This search covers 12 crystals that contain gallium, and the aim is an effective hole mass of 1.4 mₑ within 0.1 mₑ. Candidates are calculated one by one with r2SCAN in VASP. Relaxation of the crystal structures had been done beforehand with PBEsol. For each candidate, the band gap is already known from earlier calculations:

| candidate | structure | band gap (eV) |
|---|---|---|
| Al4GaSb5 | Cm | 1.263 |
| Al3GaS6 | R3 | 2.317 |
| Al2GaIn2N5 | R3m | 1.136 |
| Sc6GaInN8 | C2/m | 1.035 |
| Al2GaPN2 | Cm | 0.388 |
| Ga3AlN4 | Pm | 2.881 |
| Ga2O3 | R-3c | 3.425 |
| Lu2GaInO6 | P-6m2 | 2.836 |
| Ga3AlAs4 | R3m | 1.156 |
| AlGa2InO6 | R3 | 3.364 |
| Sc2GaInO6 | P-3m1 | 2.747 |
| Ga5As4P | R3m | 1.150 |

Guiding the choice is a trend seen in earlier results for crystals that contain gallium, where a larger band gap mostly goes with a larger effective hole mass. The search opens with Sc6GaInN8, which gives 0.4 mₑ. The value lies below the target, so the search turns to a larger band gap and takes Ga3AlN4, at 2.881 eV. This gives 0.5 mₑ. Too low. Next comes Ga2O3, whose band gap is larger, at 3.425 eV, and its result is 1.4 mₑ. Thus the crystal being looked for is found after three runs.